Finding a suitable electron affinity among sheets that contain selenium

Among 13 sheets that contain selenium, we search for one whose electron affinity equals 4.91 eV to within 0.07 eV. Each candidate is calculated in turn with LDA in SIESTA 5.4.2.

The band gap of every candidate is already known from earlier calculations and is collected below.

\begin{tabular}{lrr}
\hline
candidate & form & band gap (eV) \\
\hline
Al2SeS & single layer & 1.997 \\
SnSe2 & 2 layers & 0.550 \\
Zr3TeSeS4 & single layer & 0.446 \\
Sn4Se5S3 & single layer & 0.746 \\
Bi2TeSe2 & parallel, Se over Se & 0.783 \\
Ga3Se2S & single layer & 2.341 \\
Ge2SeS & single layer & 1.057 \\
WSe2 & 4 layers & 0.946 \\
Al4Te2SeS & single layer & 1.623 \\
WMoSe2S2 & single layer & 1.739 \\
Zr2HfSe6 & 2 layers & 0.295 \\
Bi4Te3Se3 & single layer & 0.906 \\
Ga6Se5S & single layer & 2.272 \\
\hline
\end{tabular}

Earlier results for sheets that contain selenium show that those with a larger band gap mostly have a smaller electron affinity. This trend guides the choice among the candidates.

For SnSe2, the first candidate, the calculated electron affinity is 5.53 eV. As the value is too high, the next candidate should have a larger band gap. For WSe2, with 0.946 eV, the calculation gives 4.15 eV. Drawing a straight line through the two most recent results, the target corresponds to a band gap of roughly 0.728 eV. Of the candidates left, Sn4Se5S3 (0.746 eV) is nearest, and its result is 5.56 eV. A linear estimate from the last two results suggests a band gap near 0.838 eV. The closest remaining candidate is Bi2TeSe2, with 0.783 eV, which yields 5.03 eV. Being above the target, this result leads us to Bi4Te3Se3, which has a larger band gap of 0.906 eV. The calculation returns 4.94 eV. That crystal meets the target within the tolerance, so the search concludes here, having taken five runs.